The aim is to find the pressure at which LiBr (rock salt) has a volume per atom of 19.8 Å³, to within 0.2 Å³. Runs are made with PBEsol in VASP. Only the following settings can be run: 0, 5, 10 and 15 GPa.

We start at 10 GPa and obtain 16.0 Å³.

So far the result is too low. From physics we know that pressure lowers the volume per atom. Following that, the next run is at 0 GPa, which gives 19.8 Å³. With this, the target 19.8 Å³ is met within the tolerance. The search is complete.